**The band gap of crystals that contain germanium: locating a chosen value**

Here 10 crystals that contain germanium are searched for a band gap of 0.939 eV, within 0.200 eV, with one candidate at a time calculated by G0W0@PBE in VASP. Before these calculations, the structures were relaxed with another method, LDA. Already known for each candidate is the mean atomic mass, given in the following table.

| candidate | structure | mean atomic mass (u) |
|---|---|---|
| Cs2Ge2Br3Cl3 | Cm | 75.71 |
| MgGeN2 | R3m | 31.24 |
| Mg2TiGeO6 | R3 | 26.51 |
| SiGeO4 | I4_1md | 27.45 |
| TiGeC2 | P6_3mc | 36.13 |
| HfGeO4 | I-4m2 | 52.52 |
| GeO2 | I4_1/amd | 34.88 |
| SiGeSn2O8 | C2/m | 38.84 |
| MgGeO3 | R-3 | 28.99 |
| GeO2 | P4_2/mnm | 34.88 |

For crystals that contain germanium, earlier results indicate that the band gap is mostly smaller where the mean atomic mass is higher. The search uses this as a guide. The first candidate is GeO2 (I4_1/amd), and its band gap comes out as 4.999 eV. Too high a result calls for a higher mean atomic mass, and Cs2Ge2Br3Cl3, with 75.71 u, gives 0.803 eV. The crystal thus meets the target within the tolerance, and the search ended.